Here I determine, with r2SCAN calculations in VASP 6.6.1, the pressure at which TiTaRu2 (P4/mmm) has a Fermi velocity of 3.178 ×10⁵ m/s within 0.008 ×10⁵ m/s. I can give results for 0, 2, 4 and 8 GPa only, since these are the settings at which runs are possible.

Starting at 4 GPa, I get 3.202 ×10⁵ m/s.

Too high so far. Since a single run does not fix the direction, I run at 2 GPa as well and get 3.162 ×10⁵ m/s.

The closest result I obtained is 3.162 ×10⁵ m/s, for 2 GPa. It is not within the tolerance of the target. The neighbouring settings 2 GPa and 4 GPa bracket 3.178 ×10⁵ m/s, and a straight line between their results crosses it at about 2.8 GPa.